To find the share of Zr replaced by Hf at which ZrC (rock salt) has a Young's modulus of 450 GPa (within 2 GPa), I ran PBEsol calculations in VASP. Runs are restricted to the following settings: 0, 25, 50, 75 and 100 %.

A first calculation at 25 % returns 425 GPa. The result lies below the target, so a second point is needed to find the direction. At 0 % the value is 413 GPa. From the last two runs, a linear estimate lands at about 77 %. At 75 %, the closest setting available, the result is 450 GPa. That is within the tolerance, so the search stops here.